At which thickness of a film with (110) faces does the band gap of Na2Se (antifluorite) come to 2.63 eV, within 0.01 eV? Calculations with r2SCAN, run in GPAW, are used to answer this. Runs are restricted to the settings 4.8, 9.7, 14.5 and 19.3 Å.

A first run at 9.7 Å gives 2.59 eV.

Too low. Since one run does not show which way to go, 4.8 Å is tried next and gives 2.63 eV.

This result lies within the tolerance, so no further runs are needed. Total: two runs.